# Screening of crystals that contain niobium for a prescribed formation energy

The question is which of 11 crystals that contain niobium has a formation energy equal to −0.74 eV/atom to within 0.03 eV/atom. Candidates are calculated one after another with LDA, using GPAW.

Table: mean nearest-neighbour distance of each candidate, taken from earlier calculations.

<table>
<tr><th>candidate</th><th>structure</th><th>mean nearest-neighbour distance (Å)</th></tr>
<tr><td>Nb3In</td><td>Pm-3n</td><td>2.6822</td></tr>
<tr><td>NbV2W3</td><td>Cmmm</td><td>2.6060</td></tr>
<tr><td>NbWSe2S2</td><td>P3m1</td><td>2.4539</td></tr>
<tr><td>Nb3Hg</td><td>Pm-3n</td><td>2.6704</td></tr>
<tr><td>Nb7Au</td><td>Im-3m</td><td>2.7989</td></tr>
<tr><td>TaNbMoC2</td><td>R3m</td><td>2.1301</td></tr>
<tr><td>TaNbW2</td><td>Pmmm</td><td>2.7516</td></tr>
<tr><td>TaNbWAsP2</td><td>Cm</td><td>2.4875</td></tr>
<tr><td>Nb3Ga</td><td>Pm-3n</td><td>2.6135</td></tr>
<tr><td>TiNbSi4</td><td>F222</td><td>2.5211</td></tr>
<tr><td>Nb3AlRhMo3</td><td>Pmm2</td><td>2.5527</td></tr>
</table>

Earlier results for crystals that contain niobium show that those with a larger mean nearest-neighbour distance mostly have a higher formation energy. This guides the choice of candidates.

For TaNbW2, the first crystal calculated, the formation energy comes out as −0.07 eV/atom. The value is too high. NbWSe2S2, with its smaller mean nearest-neighbour distance of 2.4539 Å, is calculated next and yields −0.94 eV/atom. Linear estimate: target at mean nearest-neighbour distance ≈ 2.5223 Å. Nearest remaining candidate: TiNbSi4, mean nearest-neighbour distance 2.5211 Å. Result: −0.65 eV/atom. A straight line through the last two results puts the target at a mean nearest-neighbour distance of about 2.5002 Å. Of the remaining candidates, TaNbWAsP2 (2.4875 Å) comes nearest. It gives −0.75 eV/atom. This crystal meets the criterion, which concludes the search.